### Finding the biaxial strain in the (10-10) plane that gives ReMoO6 (P6/mmm) its target volume per atom

We want the biaxial strain in the (10-10) plane at which the volume per atom of ReMoO6 (P6/mmm) comes to 14.790 Å³, give or take 0.040 Å³, and we are finding it with PBEsol in VASP. For now, the set of settings we can run is limited to 0, +1, +2 and +3 %.

Starting from +3 %, we get 15.525 Å³. Our current value is too high, and stretching a crystal usually gives it more volume. That tells us which side to search, so the next setting was +2 %, giving 15.274 Å³. A straight line through the last two runs reaches the target at about +0.1 %. The nearest setting we can use is 0 %, which gives 14.777 Å³. That result falls inside the tolerance, which completes the search.